Target: a band gap of 0.81 eV, within 0.20 eV, among 15 crystals that contain lanthanum. Candidates are computed one by one using r2SCAN in the unnamed code.

From earlier calculations, the candidates have the following formation energies:

```
candidate,structure,formation energy (eV/atom)
La2ZnPd2Sn,Pc,-0.78
La4Y2O9,R3,-3.71
LaNbS4,C2/c,-1.64
La2MgSiO6,R-3,-3.44
LaTiAl2O6,R32,-3.22
La2PbO4,Cmcm,-2.84
LaScTa2S8,Cm,-1.48
LaAlGa,P-6m2,-0.70
La2Pd4AsP3,Amm2,-1.07
La2SbTe3,P4/nmm,-1.55
La2AlBiO6,Fm-3m,-2.67
La3In,Cu3Au type,-0.39
KLaHf2O6,I-42m,-3.52
SrLa4PbO8,Amm2,-3.12
La4C4SO3,Cm,-1.88
```

The choice is guided by earlier results for crystals that contain lanthanum: where the formation energy is higher, the band gap is mostly smaller. The search begins with La4Y2O9, at 4.42 eV. Since the value is too high, we pick LaScTa2S8 with its higher formation energy (−1.48 eV/atom) and obtain 0.97 eV. That matches 0.81 eV within tolerance, and this crystal is the one looked for, found after two runs.